Calculations with PBEsol, performed in the unnamed code for one candidate at a time, are used to find which of 11 crystals of space group C222 has a density of 8.883 g/cm³ to within 0.200 g/cm³.

Known values of the mean atomic mass are listed for each candidate in the table below.

```
candidate    mean atomic mass (u)
HfTiNb2O8                      45
NiCuSn8                       107
Li4AuPd3Pb4                   114
HfTiV2O8                       38
PdPtSn8                       125
V2Zn5Al                        57
AlGa2In3As6                    80
AlGaInP3                       51
HfTiTa2O8                      60
Al5InSb6                       82
Sn9Pb3O16                      69
```

The choice of candidates is guided by earlier results for crystals of space group C222, in which a higher mean atomic mass mostly accompanies a higher density.

For HfTiTa2O8, the first candidate, the density comes out as 7.684 g/cm³.

As the result falls short of the target, the next candidate should have a higher mean atomic mass. AlGa2In3As6, at 80 u, is chosen and yields 5.249 g/cm³.

The value obtained for AlGa2In3As6 runs counter to the rule of thumb and lies further from the target. Other influences besides the mean atomic mass are thus at work, and the search goes on. As the result falls short of the target, the next candidate should have a higher mean atomic mass. PdPtSn8, at 125 u, is chosen and yields 8.835 g/cm³.

It is thus the crystal that was sought, and the search ends here.